To determine the biaxial strain in the (001) plane that gives Ti3IrSi4 (Pm) a density of 6.442 g/cm³ (within 0.008 g/cm³), I performed calculations with PET-OMat-S in UPET 0.3.1. Calculations are available only at the following settings: -1.6, -0.8, 0, +0.8 and +1.6 %.

At 0 %, the starting point, the result is 6.402 g/cm³. The search has so far produced a value that is too low. As stretching a crystal usually lowers its density, the setting to try next is -0.8 %. Its result is 6.440 g/cm³. With this result inside the tolerance, no further runs are needed. The search took two runs.